## Searching crystals that contain zinc for a target density

Which of these 12 crystals that contain zinc has a density of 3.409 g/cm³, within 0.090 g/cm³? We calculate the density one candidate at a time with MACE-MPA-0+D3(BJ) in MACE. The table gives the known mean atomic mass of each candidate.

```
candidate           mean atomic mass (u)
Zn3Cd2HgS6 (P3m1)                  67.83
MgZnO2 (R-3m)                      30.42
Zn2Al3GaO8 (R-3m)                  29.24
Na2ZnPbO4 (C222_1)                 47.82
ZnCS3 (R-3c)                       34.71
ZnO (wurtzite)                     40.69
MgZnAl4O8 (F-43m)                  23.26
CaZnO2 (R3m)                       34.36
Rb2ZnNiCl6 (P-3m1)                 50.77
ZnPbO3 (C2/m)                      64.12
ZnTe (P6_3mc)                      96.49
ZnSe (wurtzite)                    72.18
```

Previous calculations on crystals that contain zinc show a pattern: where the mean atomic mass is higher, the density is mostly higher as well. This steers our choice.

The first candidate is ZnTe, and it gives 5.590 g/cm³. To bring the value down to the target, we chose a crystal with a lower mean atomic mass, namely Rb2ZnNiCl6 at 50.77 u. The result is 3.338 g/cm³. With that, we have found the crystal we wanted, and no further candidates need checking.